Locating a target band gap within a set of crystals that contain zinc

To find a crystal among 12 crystals that contain zinc with a band gap of 2.456 eV (within 0.200 eV), candidates were calculated one after another at the r2SCAN+rVV10 level using the unnamed plane-wave code.

The mean nearest-neighbour distance of each candidate is known from earlier calculations and is listed in the following table.

| candidate | structure | mean nearest-neighbour distance (Å) |
|---|---|---|
| MgZnO2 | Pmc2_1 | 1.960 |
| Zn4SiGeSn2O12 | R3 | 1.894 |
| Mg4Zn3O7 | C2/m | 2.093 |
| ScZnPd | Cmcm | 2.671 |
| ZnWO4 | C2/c | 1.841 |
| ZnSnO3 | R-3 | 2.024 |
| MgZnO2 | R-3m | 2.103 |
| CaZnSi2O6 | C2/c | 1.728 |
| ZnO | P4_2/mnm | 1.932 |
| ZnSO4 | F-43m | 1.538 |
| ZnCdO2 | P4/mmm | 2.096 |
| Zn2AsBr | R3m | 2.422 |

In earlier results for crystals that contain zinc, crystals with a larger mean nearest-neighbour distance mostly had a smaller band gap, which guides the selection here.

1. Calculated first, ZnCdO2 has a band gap of 0.000 eV.
2. Being too low, this led us to a candidate with a smaller mean nearest-neighbour distance, namely CaZnSi2O6 (1.728 Å), for which the calculation gives 4.954 eV.
3. On a linear estimate from the two most recent results, the target corresponds to a mean nearest-neighbour distance near 1.914 Å. The closest remaining candidate is ZnO, at 1.932 Å. Its result is 1.161 eV.
4. On a linear estimate, the target should be met at a mean nearest-neighbour distance near 1.862 Å. ZnWO4, with a mean nearest-neighbour distance of 1.841 Å, is the nearest of the remaining crystals and gives 3.526 eV.
5. A linear estimate from the last two results places the target near a mean nearest-neighbour distance of 1.882 Å. The closest remaining candidate is Zn4SiGeSn2O12, with 1.894 Å. It gives 2.530 eV.

This crystal is therefore the one that was looked for, and the search ends after five runs.